In-plane stress of CsKIBr (P4mm) versus biaxial strain in the (100) plane: search for a target value

For CsKIBr (P4mm), the biaxial strain in the (100) plane giving an in-plane stress of -0.138 GPa (within 0.030 GPa) is determined by PBEsol calculations in CP2K 2026.2. Calculations are available only at -2, -1, +1 and +2 %.

Starting at +2 %, the result is 0.253 GPa. The value so far is too high. Since more stretching needs more tensile stress, the next setting is +1 %, which gives 0.131 GPa.

Fitting a straight line to the last two runs puts the target near -1.2 %. At -1 %, the nearest available setting, the result is -0.136 GPa. The result meets the target of -0.138 GPa within tolerance, so the search stops here, after three runs.